Among 8 sheets that contain tellurium, a crystal with an ionisation energy of 5.624 eV, within 0.040 eV, was sought. Candidates were calculated one after another using LAK in VASP. The crystal structures had been relaxed with PBE+D3(BJ) before these calculations.

The following values of band gap, one per candidate, came from earlier calculations.

```
candidate                  form  band gap (eV)
Bi2Te2Se               3 layers            0.7
Bi2TeSe2   parallel, Se over Bi            1.4
Ga2TeSe                2 layers            1.6
MnBi2Te4               2 layers            0.8
Sc2Te3                 2 layers            0.7
BiSb3Te6               2 layers            0.5
Sb2Te3                 2 layers            0.4
InTe               single layer            2.1
```

The choice was guided by earlier results for sheets that contain tellurium: in most of them, a larger band gap came with a higher ionisation energy.

The first candidate was Sc2Te3, with an ionisation energy of 5.415 eV. Since the last result fell short of the target, MnBi2Te4 was tried next, as its band gap of 0.8 eV was larger. It gave 4.585 eV. The result for MnBi2Te4 moved away from the target, against the rule of thumb, so band gap was not all that counted. The search continued. Being too low, the value called for a crystal with a larger band gap. InTe, at 2.1 eV, was chosen and gave 5.675 eV. To bring the value down toward the target, Ga2TeSe was taken next for its smaller band gap of 1.6 eV. The result was 5.631 eV. This crystal was accepted as the one sought, which ended the search.